# Which biaxial strain in the (001) plane gives the target density for GaAlSb2 (P-4m2)

Using VASP with PBEsol, I looked for the biaxial strain in the (001) plane at which the density of GaAlSb2 (P-4m2) came to 4.77 g/cm³, allowing a deviation of 0.01 g/cm³. The set of settings open to calculation was 0, +0.75, +1.5 and +2.25 %, and nothing else.

The first run, at 0 %, gave 4.88 g/cm³.
The result so far was too high, and stretching a crystal usually lowers its density. That pointed to +1.5 % as the next setting, which gave 4.80 g/cm³.
A linear estimate from the previous two points gave about +2.06 %. I ran the nearest available setting, +2.25 %, which gave 4.77 g/cm³.
The result was within the tolerance, which ended the search after three runs.